**Screening crystals of four elements for a given maximum zone-centre phonon frequency without LO shift**

The goal is a crystal with a maximum zone-centre phonon frequency without LO shift of 415 cm⁻¹. A deviation of up to 4 cm⁻¹ is accepted. There are 11 crystals of four elements to choose from. We calculate them one by one with GFN1-xTB in tblite. For each candidate, the volume per atom is known from earlier work. The table collects these results.

```
candidate    structure  volume per atom (Å³)
AlGa3SbP3         P3m1                 23.36
Ti3V2CN4          R-3m                  8.46
W3MoSe2S6         Imm2                 17.57
Ga3In2AsP4        Imm2                 23.77
In4SbAs2P           Cm                 28.40
AlGa4As4N        I-4m2                 20.92
Al4Ga2As5P        P3m1                 22.28
Al4Ga3As3P4        R3m                 22.05
Ga2In5As6P         R3m                 26.10
Al3GaInP5          R3m                 22.56
Ga4InAs2P3          Cm                 23.35
```

For crystals of four elements, a larger volume per atom mostly goes with a lower maximum zone-centre phonon frequency without LO shift. The search uses this trend to pick candidates.

1. Al3GaInP5 is calculated first. It gives 406 cm⁻¹.
2. The result is too low. We turn to a smaller volume per atom and choose Al4Ga3As3P4 (22.05 Å³). It yields 414 cm⁻¹.

This is the crystal that was looked for. The search took two runs.